**Selection of crystals of space group Cm by shear modulus**

The question addressed here is which of 13 crystals of space group Cm has a shear modulus of 26.0 GPa, within 2.0 GPa. The shear modulus is calculated for one candidate at a time with PET-OMAD-S in UPET 0.3.1.

Earlier calculations provide the mean nearest-neighbour distance of each candidate, as listed in the following table.

\begin{tabular}{lr}
\hline
candidate & mean nearest-neighbour distance (Å) \\
\hline
Hg4TeSe2S & 2.62 \\
Sn9C & 2.58 \\
AlIn4P5 & 2.47 \\
Ga3InBi2SbP & 2.55 \\
Al2In3SbAs4 & 2.55 \\
AlB3N4 & 1.60 \\
Ti5Se3S & 2.50 \\
Zn3CdSe4 & 2.46 \\
Ti5SeS3 & 2.45 \\
Al6As2PN3 & 2.04 \\
ScAl2GaIn2N6 & 1.96 \\
Si4GeSn & 2.39 \\
ScAl2InN4 & 1.95 \\
\hline
\end{tabular}

The choice of candidates rests on earlier findings for crystals of space group Cm, according to which their mean nearest-neighbour distances and shear moduli mostly vary in opposite directions.

For AlB3N4, the first candidate, the shear modulus is found to be 212.7 GPa. As the result is too high, Hg4TeSe2S is chosen next, its mean nearest-neighbour distance of 2.62 Å being larger. It produces 12.7 GPa. The value lies below the target. The next candidate is therefore Al2In3SbAs4, with a smaller mean nearest-neighbour distance of 2.55 Å, and its calculation yields 27.1 GPa. This crystal is therefore the one sought, and the search concludes.